## How the share of Sb replaced by Bi controls the volume per atom of GaSb (zinc blende)

For GaSb (zinc blende), where does the volume per atom hit 31.617 Å³, to within 0.200 Å³, as we vary the share of Sb replaced by Bi? We find out with optB88-vdW in CP2K. Keep in mind, though, that runs are possible at 0, 25, 50, 75 and 100 % and nowhere in between.

First we try 75 %. That gives 33.123 Å³.

That's above the target. Since one run can't tell us the direction, we add a run at 50 %, which gives 32.188 Å³.

A straight line through the last two runs reaches the target at about 35 %. The nearest setting we can use is 25 %, and it gives 31.302 Å³.

The target of 31.617 Å³ lies between the results for the neighbouring settings 25 % and 50 %, and since there is nothing available between them and neither result is within the tolerance, no setting meets the target. The closest is 25 %, with 31.302 Å³. A straight line between the two would hit the target at about 34 %.